# Mo (bcc): matching a target longitudinal speed of sound through the share of Mo replaced by W

The task was to find the share of Mo replaced by W that brought the longitudinal speed of sound of Mo (bcc) to 5.708 km/s, within 0.060 km/s. Each run was an EAM calculation done in LAMMPS. We could only run calculations at 0, 25, 50, 75 and 100 %, so we limited the search to these settings.

We started at 100 % and got 5.193 km/s. We had started at one end of the range, and the result there was already too low. Because no setting lay further out on that side, the search could only continue in the other direction. The next run used 75 % and returned 5.373 km/s. Using a linear estimate from the last two runs, we expected the target at about 28 %. The run at 25 %, the nearest available setting, gave 6.188 km/s. We drew a straight line through the last two results. It crossed the target at about 54 %, so we ran the nearest available setting, 50 %, and got 5.723 km/s. This was within the tolerance, so the search stopped here.